The task is to find the thickness of a film with (110) faces that puts the minimum direct gap of RbAu (CsCl type) at 1.01 eV, with a tolerance of 0.02 eV. We calculate with PW91, using FLEUR. The crystal structures were relaxed beforehand with PBE, a different method from the one used here. The available settings are 8.9, 11.9, 14.8 and 17.8 Å. There are no runs at any other setting.

We start at 8.9 Å. That gives 1.22 eV. We started at one end of the settings and landed too high. So the search continues on the only side left, with 14.8 Å, giving 0.87 eV. The target lies between the results at 8.9 Å and 14.8 Å, so next is 11.9 Å, between the two. It gives 1.00 eV. That is within the tolerance, so the search stops here.